The question here is at which pressure the lattice parameter c of TiNiSi4 (Amm2) reaches 12.38 Å, within 0.02 Å. We'll answer it with LDA calculations in CP2K. We can only run it at 0, 2, 4 and 8 GPa, so those are the settings to pick from.

The first run, at 8 GPa, gives 12.02 Å.

The value so far is too low, and we know that pressure usually shortens the lattice parameters. That points us to 4 GPa, which gives 12.18 Å.

The linear estimate from the last two runs puts the target at about -1.0 GPa. At 0 GPa, the nearest option, we get 12.38 Å.

This is close enough to 12.38 Å, within the tolerance, so the search is done after three runs.

Here is the whole sequence of runs, first to last.

```
pressure (GPa),c (Å)
8,12.02
4,12.18
0,12.38
```